**Search over shear strain between [110] and [001] for a target minimum direct gap of In2CdSe4 (P-42m)**

At which shear strain between [110] and [001] does the minimum direct gap of In2CdSe4 (P-42m) come to 1.65 eV, to within 0.01 eV? Calculations with GLLB-SC in GPAW 26.7.0 are used to find out. The input structures were relaxed with PBEsol prior to this work. Runs are limited to 0, +2.25, +4.5 and +6.75 %.

At 0 %, the calculated value is 1.94 eV. The first run used a setting at one end of the range, and its result was too high. Only settings on one side of it remain, so +2.25 % is run next. It gives 1.86 eV.

A straight line through the last two points meets the target at about +8.2 %, so the next run is at +6.75 %, the nearest available setting. It gives 1.65 eV. This is within the tolerance, and the search ends.